Below, 12 crystals that contain gallium are examined one at a time until one has a band gap within 0.07 eV of 2.24 eV. Each band gap is calculated with HSEsol in VASP. The crystal structures were relaxed beforehand with a different method, PBE+D3(BJ). The mean atomic mass of each candidate is already known and is listed below.

| candidate | mean atomic mass (u) |
|---|---|
| GaAuCl4 (C2/m) | 68.1 |
| GaInS2 (P-3m1) | 62.2 |
| GaS (R-3m) | 50.9 |
| Al3GaTeSe3 (Cm) | 64.4 |
| GaIn3Se3S (P3m1) | 85.4 |
| GaInTe2 (R3m) | 109.9 |
| Ga4TeSe3 (P2/m) | 80.4 |
| Al2Ga2Te2SeS (P3m1) | 70.0 |
| Ga2TeSe (P3m1) | 86.5 |
| GaIn3Se3S (Cm) | 85.4 |
| TaGaSe2S2 (Pm) | 78.8 |
| GaInSe2 (P6_3mc) | 85.6 |

In earlier results for crystals that contain gallium, the band gap was mostly smaller when the mean atomic mass was higher. The next candidate is chosen with this in mind.

The first candidate is GaInS2, whose band gap comes out at 1.82 eV.

The value lies below the target. The next candidate, GaS, has a lower mean atomic mass of 50.9 u and yields 2.28 eV.

This crystal meets the target of 2.24 eV, and the search stops after two runs.